Here we look for a biaxial strain in the (001) plane that brings the mean nearest-neighbour distance of Ti2Mo2Si3Ge (Pm) to 2.5682 Å. The tolerance is 0.0005 Å. The runs use PBEsol in VASP. Keep the available settings in mind. They are -1, -0.5, 0, +0.5 and +1 %, and nothing in between.

The first try is at 0 %, and it gives 2.5638 Å. The result is too low. To see which way to go, we need a second run. At -1 % we get 2.5679 Å. Good, that is within the tolerance. No more runs are needed.